Tuning the band gap of CdSe (zinc blende) by pressure

Goal: find the pressure at which CdSe (zinc blende) has a band gap of 0.777 eV, within 0.010 eV. We use PBEsol+D3(BJ) calculations in SIESTA 5.4.2. Values are available at 0, 2, 4, 6 and 8 GPa. Other settings have no entries.

We start at 0 GPa. This gives 0.695 eV. The first result, from an end setting, was too low. Settings on one side are all that is left. We try 2 GPa next. The result is 0.779 eV. This matches the target of 0.777 eV within the tolerance. The search stops after two runs. Interpolating between the runs gives about 1.95 GPa for exactly 0.777 eV.